### Which biaxial strain in the (0001) plane gives Li8HfO6 (R-3) the wanted density

To find the biaxial strain in the (0001) plane at which the density of Li8HfO6 (R-3) is 4.01 g/cm³, within 0.01 g/cm³, I ran a series of calculations with MACE-MPA-0 in MACE 0.3.16. The settings open to us are -0.8, 0, +0.8 and +1.6 %, and no other values can be run.

The first setting was -0.8 %, with a result of 4.06 g/cm³. The value so far was too high, and since stretching a crystal usually lowers its density, the next setting had to lie on the side that corrects this. I chose 0 %, which gave 4.01 g/cm³. Since this lies within the tolerance, the search was complete after two runs.